Calculations with LDA in PySCF 2.15.1 are used, one candidate at a time, to find which of 10 crystals with the rock-salt structure has a band gap of 3.47 eV to within 0.10 eV. Structural relaxation had already been done with PBE, and the calculations use those structures. Each candidate's mean atomic mass is known in advance, as the following table shows.

| candidate | mean atomic mass (u) |
|---|---|
| YbO | 95 |
| CdS | 72 |
| SrS | 60 |
| CaSe | 60 |
| SrO | 52 |
| NbN | 53 |
| LuBi | 192 |
| CaO | 28 |
| InSi | 71 |
| SrSe | 83 |

For crystals with the rock-salt structure, earlier results indicate that a higher mean atomic mass usually comes with a smaller band gap. The search uses this as a guide. Starting with CdS, the calculation gives 0.00 eV. The result is too low, so the next candidate should have a lower mean atomic mass: CaO, at 28 u, which gives 3.48 eV. With this result inside the tolerance, the search among crystals ends after two runs.